This example searches among 13 crystals of space group Pm. The goal is a density of 4.065 g/cm³, within 0.100 g/cm³. Each run calculates one candidate with r2SCAN+rVV10 in the unnamed code. The table lists the known mean atomic mass of each candidate.

| candidate | mean atomic mass (u) |
|---|---|
| Ga2Bi2Te3S3 | 104 |
| Ge2Sn2Se3S | 81 |
| AlGa2SbAs2 | 73 |
| PtRu3Si3Ge | 82 |
| Ta2Mo2Te7Se | 127 |
| Pt2Mo2Te7Se | 130 |
| Cr3WO12 | 33 |
| Pb4TeSeS2 | 137 |
| Sn4TeSeS2 | 93 |
| Ge4TeSeS2 | 70 |
| Co3Mo3Si2Sn2 | 76 |
| Sb4Te4SeS | 111 |
| ZnSnS2 | 62 |

To choose, we look at earlier results for crystals of space group Pm. There, a higher density mostly goes with a higher mean atomic mass.

For Ga2Bi2Te3S3, the first candidate, we get 6.408 g/cm³. The value exceeds the target. Next is ZnSnS2, with a lower mean atomic mass, namely 62 u. The calculation gives 4.044 g/cm³. This matches the target of 4.065 g/cm³, so this crystal is the answer.